The question addressed here is which strain along [0001] under uniaxial stress gives AlGaCO (P3m1) a volume per atom of 11.88 Å³, to within 0.01 Å³. Runs are carried out with PBEsol in VASP. The set of permitted settings is limited to 0, +1.2, +2.4 and +3.6 %, and any run must use one of these.

At 0 %, the starting point, the result is 11.71 Å³. The value so far is too low. Since stretching a crystal usually gives it more volume, the next setting lies on the side this indicates, and +2.4 % gives 11.88 Å³. With this the target of 11.88 Å³ is met to within tolerance, and no further runs are needed.